A screen of silicon-doped crystals that contain nitrogen for a chosen substitution energy

The task: find, among 11 silicon-doped crystals that contain nitrogen, one with a substitution energy of -2.208 eV, to within 0.200 eV. Each candidate is calculated separately with PET-OMat-S+D3(BJ) in UPET. We already know the change in volume per atom of every candidate from earlier calculations. Here they are.

```json
[
  {"candidate": "Al2GaB3P3N3", "crystal structure": "P-62m", "defect": "Si-doped, cell of 36 atoms", "change in volume (%)": -2.71},
  {"candidate": "AlGaInN3", "crystal structure": "Imm2", "defect": "Si-doped, cell of 30 atoms", "change in volume (%)": -3.62},
  {"candidate": "Al2InN3", "crystal structure": "P3m1", "defect": "Si-doped, cell of 36 atoms", "change in volume (%)": -0.76},
  {"candidate": "In5BP2N4", "crystal structure": "P3m1", "defect": "Si-doped, cell of 36 atoms", "change in volume (%)": -2.27},
  {"candidate": "MgGa2GeN4", "crystal structure": "I-4", "defect": "Si-doped, cell of 40 atoms", "change in volume (%)": -1.34},
  {"candidate": "ScAlGa2N4", "crystal structure": "P-42m", "defect": "Si-doped, cell of 32 atoms", "change in volume (%)": -1.68},
  {"candidate": "ZrZnN2", "crystal structure": "P3m1", "defect": "Si-doped, cell of 36 atoms", "change in volume (%)": 2.73},
  {"candidate": "YScAl2N4", "crystal structure": "P2/m", "defect": "Si-doped, cell of 32 atoms", "change in volume (%)": -0.94},
  {"candidate": "ScAlIn2N4", "crystal structure": "P-42m", "defect": "Si-doped, cell of 32 atoms", "change in volume (%)": -1.09},
  {"candidate": "Ge3N4", "crystal structure": "P6_3/m", "defect": "Si-doped, cell of 28 atoms", "change in volume (%)": -1.49},
  {"candidate": "GaAl3N4", "crystal structure": "P-43m", "defect": "Si-doped, cell of 32 atoms", "change in volume (%)": -1.36}
]
```

We use a trend from earlier results. In silicon-doped crystals that contain nitrogen, the substitution energy is mostly higher when the change in volume per atom is larger.

The first candidate is Si-doped YScAl2N4. Its substitution energy comes out at 1.913 eV.

Too high. We move to a smaller change in volume per atom and pick Si-doped AlGaInN3, whose change in volume per atom is -3.62 %. This gives -2.315 eV.

This meets the target. Si-doped AlGaInN3 gives -2.315 eV. The search took two runs.